Finding the strain along [001] under uniaxial stress at which In (I4/mmm) reaches a target Fermi velocity

This workflow looks for the strain along [001] under uniaxial stress that brings the Fermi velocity of In (I4/mmm) to 15.79 ×10⁵ m/s, allowing a deviation of 0.01 ×10⁵ m/s, and answers the question with PBEsol calculations in PySCF. A prior relaxation with r2SCAN provided the crystal structures on which these calculations are based. The available settings are 0, +1, +2 and +3 %, and runs at any other setting are not possible.

The first run, at +3 %, gives 15.52 ×10⁵ m/s. With the starting setting at the edge of what is available and its result below the target, the search can only proceed in one direction. It moves to +2 %, where the calculation returns 15.60 ×10⁵ m/s. A linear estimate based on the last two runs gives about -0.4 %, and the run at the nearest available setting, 0 %, results in 15.79 ×10⁵ m/s. This meets the target within the allowed tolerance, and the search ends with three runs in total.